Selection of a crystal with a required maximum zone-centre phonon frequency without LO shift from crystals with the Heusler structure that contain mercury

From a set of 8 crystals with the Heusler structure that contain mercury, a crystal with a maximum zone-centre phonon frequency without LO shift of 204.7 cm⁻¹ (tolerance 5.0 cm⁻¹) is sought. The calculations are carried out with PET-OMat-S in UPET 0.3.1, for one candidate at a time.

The following table lists the volume per atom of the candidates, taken from previous calculations.

\begin{tabular}{lr}
\hline
candidate & volume per atom (Å³) \\
\hline
MgZn2Hg & 18.5 \\
Eu2AlHg & 28.6 \\
Ca2HgSb & 28.2 \\
Ac2ZnHg & 31.7 \\
CuHg2Sn & 22.4 \\
MnNi2Hg & 14.0 \\
TiCo2Hg & 14.0 \\
Ta2HgMo & 18.1 \\
\hline
\end{tabular}

For crystals with the Heusler structure that contain mercury, previous results show a tendency for the maximum zone-centre phonon frequency without LO shift to be lower where the volume per atom is larger. This is used to guide the search.

1. For the first candidate, Ac2ZnHg, the calculation yields 80.5 cm⁻¹.
2. Too low. The search turns to MnNi2Hg, whose volume per atom of 14.0 Å³ is smaller, and finds 206.8 cm⁻¹.

With this result inside the tolerance, the crystal sought has been found after two runs.